For MgCd3Te4 (R3m), what thickness of a film with (11-20) faces gives a band gap of 1.547 eV within 0.030 eV? Calculations with PBEsol, done in the unnamed plane-wave code, will tell us. Keep in mind that the search is limited to the settings 4.6, 6.9, 9.2 and 11.5 Å, because runs can only be carried out at these.

We begin at 4.6 Å and obtain 2.183 eV.

We started at the edge of the range of settings. That result was too high, which left only the settings on one side as candidates. Of these, 9.2 Å came next, with a result of 1.665 eV.

We are closer but not there yet. Continuing in the same direction to 11.5 Å, we find 1.532 eV.

The value is within the tolerance, which completes the search after three runs.